Calculations at the r2SCAN+rVV10 level in the unnamed plane-wave code are used here to find, one by one, which of 14 films with (11-20) faces has an ionisation energy of 4.30 eV, within 0.10 eV. Earlier calculations already provide band gap for all candidates, summarised in this table.

```
candidate           crystal structure             film  band gap (eV)
Si2Sn(11-20)                     P3m1  4.1 Å, H-capped            2.2
Zn4TeSe2S(11-20)                 P3m1           10.0 Å            2.2
CdPbTe2(11-20)                   R-3m           11.2 Å            0.2
ZnTe(11-20)                    P6_422           11.4 Å            0.7
SrCaCu2P2(11-20)                P-3m1            8.0 Å            0.9
RbPb2AsBr2(11-20)               P-6m2            8.6 Å            1.0
NaBiO3(11-20)                     R-3            5.6 Å            1.4
Pb5Te3Se2(11-20)                 R-3m            4.5 Å            1.5
CdS(11-20)                   wurtzite           10.3 Å            2.2
Si3PbC4(11-20)                   P3m1            8.1 Å            0.4
Cs2TiBr3Cl3(11-20)                R3m           11.1 Å            1.9
SiC2(11-20)                      P3m1            8.8 Å            0.1
HgZnTe2(11-20)                    R3m            4.5 Å            1.9
MgZn2Te3(11-20)                  P3m1            6.7 Å            2.1
```

Among films with (11-20) faces, a larger band gap has mostly gone with a higher ionisation energy in earlier results, and the choice here follows this.

1. Starting with Zn4TeSe2S(11-20), the calculation gives 5.62 eV.
2. Too high. Next is SrCaCu2P2(11-20), whose band gap of 0.9 eV is smaller, with a result of 3.49 eV.
3. Next, NaBiO3(11-20) is chosen, since its band gap of 1.4 eV lies nearest to the 1.4 eV given by a straight line through the last two results. It gives 6.89 eV.
4. From the last two results, a straight line points to a band gap of about 1.0 eV. Closest to that is RbPb2AsBr2(11-20), with 1.0 eV, which gives 4.21 eV.

Here the result is within the tolerance around the target 4.30 eV, so this is the crystal sought.